Calculations with PBEsol in SIESTA are used to identify which of 12 crystals of space group R3 has a maximum atomic spin moment of 3.666 μB, within 0.100 μB. The candidates are treated one at a time. The table below gives, for each candidate, the mean nearest-neighbour distance from earlier calculations.

| candidate | mean nearest-neighbour distance (Å) |
|---|---|
| LaFe2SbO6 | 1.9933 |
| Al2RuBiO6 | 1.9454 |
| MnFe2BiO6 | 1.9734 |
| MnFeBi2O6 | 2.0293 |
| ZrMn2SnO6 | 2.0633 |
| TiFe3O6 | 1.9202 |
| MnFeBiSbO6 | 2.0111 |
| Fe2RuBiO6 | 1.9843 |
| MnFeSb2O6 | 1.9926 |
| AlCo4Ge3 | 2.3596 |
| GaCo4Ge3 | 2.3613 |
| InCo4Ge3 | 2.3903 |

Earlier results for crystals of space group R3 show that those with a larger mean nearest-neighbour distance mostly have a smaller maximum atomic spin moment. This guides the choice of candidates. A first calculation for MnFe2BiO6 yields 3.821 μB. As the value exceeds the target, the next candidate is chosen with a larger mean nearest-neighbour distance. This is MnFeSb2O6 (1.9926 Å), which yields 3.530 μB. With the value too low, Fe2RuBiO6 is chosen next for its smaller mean nearest-neighbour distance of 1.9843 Å. Its result is 3.640 μB. The result matches the target of 3.666 μB, so this is the crystal that was looked for.